Problem: at which biaxial strain in the (001) plane does the volume per atom of V2WO8 (Cmm2) reach 12.765 Å³, within 0.010 Å³? Calculations with PBEsol in VASP 6.6.1 answer this. At settings other than -1, -0.5, 0, +0.5 and +1 %, no runs are possible.

At +0.5 %, the first run gives 12.798 Å³.

Known from physics: stretching a crystal usually gives it more volume. With the current value too high, the search moves to 0 % and obtains 12.737 Å³.

Final answer: none of the settings works. The results for 0 % and +0.5 %, two neighbouring settings, bracket the target of 12.765 Å³, but both lie outside the tolerance. The best is 0 %, with 12.737 Å³. Linear interpolation reaches the target at roughly +0.23 %.